At which biaxial strain in the (100) plane does the Fermi velocity of TiPd (Pmma) reach 3.17 ×10⁵ m/s, within 0.02 ×10⁵ m/s? Calculations with LDA in the unnamed code answer this. Runs are possible only at -1.2, 0, +1.2 and +2.4 %.

First run: +2.4 %. Result: 2.78 ×10⁵ m/s. Run one used an end setting and came out too low. That leaves settings on one side only. Next is 0 %, which gives 3.01 ×10⁵ m/s. A linear estimate from the last two runs gives about −1.7 %. The closest setting we can use is −1.2 %. The result is 3.18 ×10⁵ m/s. That is close enough. The search took three runs.